Target: a density of 7.98 g/cm³ for MoP (CsCl type), within 0.01 g/cm³. The pressure is varied. Runs use PBEsol in the unnamed code. Runs are available only at -2, -1, 0, 0.3, 0.7, 1.5, 3, 5, 7.5 and 10 GPa.

Run 1 at 0.7 GPa gives 8.03 g/cm³. The value is too high, and pressure raises the density. So -1 GPa comes next. It gives 7.98 g/cm³. This meets the target of 7.98 g/cm³. No further runs.